A screen of crystals that contain gold for a chosen formation energy

Among 11 crystals that contain gold, we look for a formation energy of -0.61 eV/atom within 0.08 eV/atom. Candidates are run one after another with N12 in VASP 6.6.1. Known values of the volume per atom, taken from earlier calculations, are given for all candidates in the table.

\begin{tabular}{lrr}
\hline
candidate & structure & volume per atom (Å³) \\
\hline
AlGaAu2O4 & R-3m & 11.44 \\
ScAuO2 & P6\_3/mmc & 13.52 \\
Ni3AuSn2 & P6/mmm & 16.37 \\
AlAuS2 & I-42d & 20.30 \\
AlCd2AuSe4 & I-42m & 26.13 \\
InAuO2 & P6\_3/mmc & 14.62 \\
In3AuP2Te2 & P-4m2 & 28.74 \\
Al2AgAuS4 & I-4 & 20.43 \\
LuAuO2 & P6\_3/mmc & 15.53 \\
AlAuTe2 & I-42d & 29.50 \\
AlInAu2O4 & R-3m & 12.69 \\
\hline
\end{tabular}

Among crystals that contain gold, a larger volume per atom has mostly gone with a higher formation energy in earlier results, and the search uses this as a guide.

For In3AuP2Te2, the first candidate, the result is -0.15 eV/atom. With the result too high, we turn to AlCd2AuSe4, which has a smaller volume per atom (26.13 Å³). Result: -0.45 eV/atom. Too high. Moving to a smaller volume per atom, we try Al2AgAuS4 (20.43 Å³) and get -0.57 eV/atom. This crystal is the one sought, so the search ends after three runs.